## Search over biaxial strain in the (0001) plane for a set minimum direct gap in CdPtF6 (R-3)

Runs with LDA in Quantum ESPRESSO are used to pin down the biaxial strain in the (0001) plane at which the minimum direct gap of CdPtF6 (R-3) equals 2.128 eV, to within 0.006 eV. The geometries used here come from an earlier relaxation with PBEsol. The set-up allows -2.4, -1.2, 0, +1.2 and +2.4 % only, so any answer has to come from one of these.

A first calculation at -2.4 % comes out at 2.152 eV. As the opening run used the end-most setting and the result was too high, the search can only go one way from here. -1.2 % gave 2.124 eV. That is near enough to 2.128 eV. Search finished after two runs. An interpolation between the runs suggests that 2.128 eV itself would come at roughly -1.37 %.